This search concerns CaCO3 (R-3c): which pressure brings its minimum direct gap to 5.911 eV, within 0.004 eV? Each run is a calculation with r2SCAN in VASP. Calculations are possible at 0, 5, 10 and 20 GPa and at no other settings.

A first run is made at 0 GPa. It gives 5.828 eV. Since the first run was made at an extreme setting and returned a value that was too low, the search can continue in one direction only. The next run used 5 GPa and gave 5.867 eV. A straight line through the last two runs reaches the target at about 10.6 GPa. The nearest setting available is 10 GPa, which gives 5.894 eV. The direction was correct but the distance insufficient, so 20 GPa is tried next. It yields 5.912 eV. The result lies within the tolerance of the target value, so the search is complete after four runs. For exactly 5.911 eV, interpolation between the runs gives a setting of about 19.44 GPa.

For reference, the runs are collected in the following table in the order carried out.

| pressure (GPa) | minimum direct gap (eV) |
|---|---|
| 0 | 5.828 |
| 5 | 5.867 |
| 10 | 5.894 |
| 20 | 5.912 |